Picking a crystal with a set band gap from crystals that contain aluminium

The question is which of 9 crystals that contain aluminium has a band gap of 3.14 eV, within 0.10 eV. The band gap is calculated with PBE+SOC in SIESTA, one candidate at a time. All calculations start from structures already relaxed with PBE.

Each candidate's mean atomic mass is already available and listed here.

```
candidate,structure,mean atomic mass (u)
Sc2AlGaAs4,P4/mmm,60.79
Al4Sb3As,P-43m,68.52
GaAlN2,Pmn2_1,31.18
AlBN2,P3m1,16.45
GaAlN2,P3m1,31.18
Al4AsP3,Amm2,34.47
Al2Sn,Immm,57.56
Al4Te2SeS,Pm,59.27
ScAlN2,P3m1,24.99
```

Going by earlier results for crystals that contain aluminium, those with a higher mean atomic mass mostly have a smaller band gap. This guides which one to try.

I began with Al4Sb3As and got a band gap of 0.66 eV.

Too low. Moving to a lower mean atomic mass, the next candidate is Al4AsP3 at 34.47 u, giving 1.30 eV.

The value falls short, so the choice falls on AlBN2, which has a lower mean atomic mass of 16.45 u. It gives 4.19 eV.

Drawing a straight line through the last two points, the target sits near a mean atomic mass of 23.00 u. The closest remaining candidate is ScAlN2 at 24.99 u, which gives 3.19 eV.

It falls within the tolerance, so the crystal has been found.